Minimum direct gap across crystals that contain lithium: a screening study

Using r2SCAN in GPAW 26.7.0, candidates from 10 crystals that contain lithium are calculated one after another to find a minimum direct gap of 1.3 eV, within 0.1 eV.

Earlier calculations give the formation energy of each candidate, as listed below.

| candidate | structure | formation energy (eV/atom) |
|---|---|---|
| LiBr | CsCl type | −1.54 |
| Li2ScBiS4 | C2/m | −1.44 |
| LiZnAs | half-Heusler | −0.62 |
| NaLi2Sb | Heusler | −0.69 |
| LiGaTe2 | I4/mcm | −0.63 |
| CsLiI2 | P-3m1 | −1.62 |
| LiBiI4 | Imma | −0.97 |
| Na2Li2SeS | R3m | −1.30 |
| LiAsSe2 | C2/m | −0.62 |
| LiCuS | P6_3/mmc | −0.80 |

The choice draws on earlier results for crystals that contain lithium: those with a higher formation energy mostly show a smaller minimum direct gap.

1. Starting with Li2ScBiS4, the calculation gives 2.1 eV.
2. Since the result is above the target, the next candidate has a higher formation energy. The choice is Na2Li2SeS (−1.30 eV/atom), which gives 3.3 eV.
3. Contrary to expectation, the value for Na2Li2SeS is further from the target, showing that the formation energy is not the only factor. The search continues from here. With the result too high, LiGaTe2 is chosen for its higher formation energy of −0.63 eV/atom. It yields 0.5 eV.
4. From a linear estimate through the last two results, the target lies near a formation energy of −0.82 eV/atom. The closest remaining candidate is LiCuS, at −0.80 eV/atom, which gives 1.3 eV.

Thus the crystal being looked for is found after four runs.